## Finding the pressure that gives Na3Sb (P6_3/mmc) a chosen density

We seek the pressure at which Na3Sb (P6_3/mmc) has a density of 2.77 g/cm³, to within 0.01 g/cm³, and we use CHGNet 0.3.0 in the chgnet package to find it. The calculations cover only the settings 0, 0.5, 1 and 1.5 GPa.

The search opens with a run at 0 GPa. It yields 2.61 g/cm³.

So far the value is too low. Given that pressure raises the density, the search turns to 1 GPa, where the calculation yields 2.77 g/cm³. Here the result reaches the target of 2.77 g/cm³ within the tolerance, and the search ends.